The task here is to find, among 14 sheets that contain aluminium, a crystal whose electron affinity is 4.32 eV within 0.10 eV. Each candidate is calculated in turn with PBE in GPAW 26.7.0. The following table gives the mean nearest-neighbour distance for each candidate. All values come from earlier calculations.

<table>
<tr><th>candidate</th><th>mean nearest-neighbour distance (Å)</th></tr>
<tr><td>Al4Se3S</td><td>2.42</td></tr>
<tr><td>AlB3N4</td><td>1.50</td></tr>
<tr><td>AlBN2</td><td>1.54</td></tr>
<tr><td>AlSb</td><td>2.57</td></tr>
<tr><td>Al3Se2S</td><td>2.40</td></tr>
<tr><td>AlGaIn2Te2Se2</td><td>2.64</td></tr>
<tr><td>AlInSe2</td><td>2.58</td></tr>
<tr><td>AlF3</td><td>1.85</td></tr>
<tr><td>AlP</td><td>2.28</td></tr>
<tr><td>Al3BN4</td><td>1.63</td></tr>
<tr><td>Al6Se5S</td><td>2.44</td></tr>
<tr><td>AlCuI4</td><td>2.78</td></tr>
<tr><td>AlGaSeS</td><td>2.39</td></tr>
<tr><td>AlGa2Se2S</td><td>2.41</td></tr>
</table>

Among sheets that contain aluminium, a larger mean nearest-neighbour distance mostly goes with a larger electron affinity, as earlier results show. This tells us which candidates to try first.

1. Starting with Al3BN4, we obtain an electron affinity of 2.39 eV.
2. Too low. Following the rule of thumb, we move to a larger mean nearest-neighbour distance and calculate Al6Se5S (2.44 Å), which gives 3.87 eV.
3. From a straight line through the two latest results, the target should be near a mean nearest-neighbour distance of 2.69 Å. The nearest candidate left is AlGaIn2Te2Se2, at 2.64 Å, with a result of 4.54 eV.
4. If the value changed linearly with the mean nearest-neighbour distance, the target would lie at about 2.57 Å. Of the candidates still open, AlSb (2.57 Å) is the closest, and it gives 4.37 eV.

With this value inside the tolerance, the search is complete after four runs, and this crystal is the one sought.